The aim is to find the biaxial strain in the (100) plane at which the volume per atom of InAlN2 (Cm) reaches 13.217 Å³, to within 0.030 Å³. This is determined from calculations with PET-OMAD-S in UPET. Runs can be carried out at -1.2, 0, +1.2 and +2.4 %, and nowhere in between.

A first run at 0 % yields 12.818 Å³. At this stage the result is too low. It is known that stretching a crystal usually gives it more volume, so the search moved to +2.4 %, which gave 13.213 Å³. The result is within the tolerance, and no further runs are needed.